We want the strain along [0001] under uniaxial stress at which the volume per atom of YNbSN2 (P-6m2) comes to 15.27 Å³, give or take 0.01 Å³. Calculations with MACE-MPA-0 in MACE should tell us. The choice is restricted to the settings we can actually run, which are -0.5, 0, +0.5 and +1 %.

At 0 %, the first result is 15.23 Å³. So far the result is too low. We know that stretching a crystal usually gives it more volume, so that points to +1 % as the next setting. It gives 15.30 Å³. From the last two runs, a linear estimate lands at about +0.57 %. The closest setting we can use is +0.5 %. Result: 15.27 Å³. That result is within the tolerance, which wraps up the search after three runs.